The biaxial strain in the (100) plane that gives Si3SnO8 (C2/m) a chosen mean nearest-neighbour distance

For Si3SnO8 (C2/m), the aim is to locate the biaxial strain in the (100) plane at which the mean nearest-neighbour distance equals 1.8157 Å within 0.0005 Å. The runs below were done with WC in SIESTA. For this question the available runs cover -0.5, 0, +0.5 and +1 % only.

The opening run is made at −0.5 % and comes out at 1.8114 Å. So far the result is too low. It is known that stretching a crystal usually moves its atoms apart, so 0 % is the natural next step, and it gives 1.8156 Å. This meets the target of 1.8157 Å within the tolerance, and the search is complete.